**Selection of crystals of space group Cm by band gap**

Calculations with r2SCAN in VASP are made, one candidate after another, to find which of 12 crystals of space group Cm reaches a band gap of 0.73 eV within 0.07 eV. All structures used here were first relaxed with PBE.

The candidates, together with their known mean atomic mass, are as follows:

```
candidate    mean atomic mass (u)
GeSn                           96
AlGaSbAs                       73
LaAlO3                         43
Bi3Sb5                        154
Y3Al3In2N8                     43
Al12Sb3As8P                    55
AlGaInSb3                      96
AlGa3Au2P6                     68
Al2Ga2InAs5                    68
Cs4Sb3As3                     112
CuAgN2O4                       33
AlGa2InP4                      51
```

Earlier results for crystals of space group Cm show that those with a higher mean atomic mass mostly have a smaller band gap. This guides the choice of candidates.

For Al12Sb3As8P, the first candidate, the calculation yields 1.58 eV.

As the result exceeds the target, the next candidate should have a higher mean atomic mass. GeSn, with 96 u, gives 0.00 eV.

The last two results, joined by a straight line, suggest a mean atomic mass of about 77 u. Among the candidates not yet calculated, AlGaSbAs (73 u) is closest. It gives 0.70 eV.

Its value lies within the tolerance, and this crystal is accordingly the one that was sought. The search required three runs.